Which of 10 crystals of space group P6_3/mmc had an elastic constant C33 of 34.19 GPa, within 5.00 GPa? The elastic constant C33 was calculated for one candidate at a time with SevenNet-0 in SevenNet. Previous calculations supplied the starting point, namely the mean nearest-neighbour distance of each candidate, listed here.

| candidate | mean nearest-neighbour distance (Å) |
|---|---|
| BaZrS3 | 2.7532 |
| ZrNi2Sb | 2.6128 |
| ScTlS2 | 2.7610 |
| TiNi2Sb | 2.5145 |
| Zr2TlC | 2.5428 |
| WMo2N | 2.3135 |
| Mo3Sn | 2.7463 |
| Na2Se | 2.9815 |
| GaBiO3 | 2.0460 |
| Pt2Sb3 | 2.7787 |

This rule held for crystals of space group P6_3/mmc in earlier results: those with a larger mean nearest-neighbour distance mostly had a lower elastic constant C33. It shaped the order of the search.

1. First came Pt2Sb3, and its elastic constant C33 turned out to be 120.62 GPa.
2. Too high, and the search moved to a larger mean nearest-neighbour distance, choosing Na2Se (2.9815 Å), which gave 30.85 GPa.

This crystal met the target, and the search ended there.